In this protocol the band gap of 13 crystals that contain tungsten is calculated one crystal after the other with PBE+D3(BJ) in the unnamed plane-wave code until one of them reaches 1.58 eV within 0.05 eV.

The table below gives, for each candidate, the volume per atom obtained in earlier calculations.

| candidate | structure | volume per atom (Å³) |
|---|---|---|
| W2N | P4/mmm | 12.18 |
| WSe2 | 2H-MoS2 type | 19.84 |
| WBrCl3O | P1 | 24.48 |
| W2C | P-3m1 | 12.38 |
| WS2 | 2H-MoS2 type | 17.43 |
| WS2 | R3m | 17.39 |
| WC | WC type | 10.33 |
| WSe2 | R3m | 19.86 |
| ZnW2Br4 | P-3m1 | 21.21 |
| WSi2 | I4/mmm | 13.25 |
| WSe2 | C2 | 21.74 |
| WBr2Cl2 | Cmmm | 33.82 |
| WSe2 | P1 | 21.74 |

In earlier results for crystals that contain tungsten, those with a larger volume per atom have mostly shown a larger band gap too, and the selection of candidates relies on this.

The first candidate is WSe2 (P1), for which the band gap comes out as 1.36 eV. To raise the value toward the target, a crystal with a larger volume per atom is chosen next: WBrCl3O, at 24.48 Å³, which gives 1.59 eV. Since the value falls inside the tolerance, the search ends here with this crystal as the one sought.